# Finding the biaxial strain in the (001) plane at which MnIr (P4/mmm) reaches a given mean nearest-neighbour distance

Question: which biaxial strain in the (001) plane gives MnIr (P4/mmm) a mean nearest-neighbour distance of 2.643 Å, to within 0.001 Å? Runs with UPET 0.3.1 at the PET-OMat-S level settle it. Runs are available only at 0, +0.5, +1 and +1.5 %.

The first run, at 0 %, gives 2.640 Å. +1 % is run next, because the value is too low and stretching a crystal usually moves its atoms apart. It gives 2.647 Å. A linear estimate from the last two runs puts the target at about +0.43 %, so we run the closest setting, +0.5 %, and get 2.643 Å. This lies close enough to the target of 2.643 Å, and the search is complete after three runs.